For Zn2GeSnO6 (C2/m), the aim is a uniaxial stress of 2.167 GPa, within 0.500 GPa, and the quantity to be varied is the strain along [001] under uniaxial stress. The calculations were carried out at the r2SCAN level in VASP. Calculations are, however, available only at -2, -1, +1 and +2 %, so the answer must be drawn from these settings alone.

The first run, at −1 %, gives −2.647 GPa.

It is known that more stretching needs more tensile stress. As the result obtained so far is too low, the search moves accordingly to +2 %, where the value is 4.615 GPa.

Taking the last two results to lie on a straight line gives an estimate of about +1.0 %, and the run is made at the nearest available setting, +1 %. It gives 2.414 GPa.

As this is within the tolerance of the target, the search is complete, having required three runs in all.